The aim is to find, among 11 films that contain tantalum, one whose density of states near the Fermi level is 0.50 states/eV per atom within 0.03 states/eV per atom. Candidates are done one at a time, with LDA in the unnamed plane-wave code. Earlier calculations give the mean nearest-neighbour distance for each candidate. They are listed below.

| candidate | crystal structure | film | mean nearest-neighbour distance (Å) |
|---|---|---|---|
| Ta10Sb2As3P5(010) | – | 8 Å, Sb at the surface | 2.53 |
| Ti2Ta5W7(100) | – | 11 Å, Ti at the surface | 2.67 |
| TaGeAs(0001) | – | 9 Å, As at the surface | 2.61 |
| Ti2Ta3NbSi6(100) | – | 10 Å, Nb at the surface | 2.54 |
| Ti4Ta(10-10) | – | 13 Å, Ta at the surface | 2.66 |
| Ta10Bi2As3P5(010) | – | 8 Å, Bi at the surface | 2.54 |
| TaRe(100) | Cmmm | 7.9 Å | 2.62 |
| TiTaNbC3(11-20) | P3m1 | 9.3 Å | 2.11 |
| Ta2AsP(010) | Imm2 | 10.1 Å | 2.49 |
| TaW(100) | – | 11 Å, Ta at the surface | 2.67 |
| TiTa3C3(11-20) | R3m | 6.1 Å | 2.04 |

In films that contain tantalum, mean nearest-neighbour distance and density of states near the Fermi level mostly rise together, according to earlier results. So a larger mean nearest-neighbour distance points to a higher density of states near the Fermi level. This guides the choice.

The first calculation, for Ti2Ta5W7(100), gives 1.09 states/eV per atom. Since this exceeds the target, the search moves to a smaller mean nearest-neighbour distance. TiTaNbC3(11-20) has 2.11 Å and gives 0.37 states/eV per atom. This is below the target. A candidate with a larger mean nearest-neighbour distance is needed, and Ta10Sb2As3P5(010) (2.53 Å) is chosen. It gives 0.60 states/eV per atom. This is above the target. A candidate with a smaller mean nearest-neighbour distance is needed, and Ta2AsP(010) (2.49 Å) is chosen. It gives 0.48 states/eV per atom. This crystal meets the target of 0.50 states/eV per atom. The search stops here.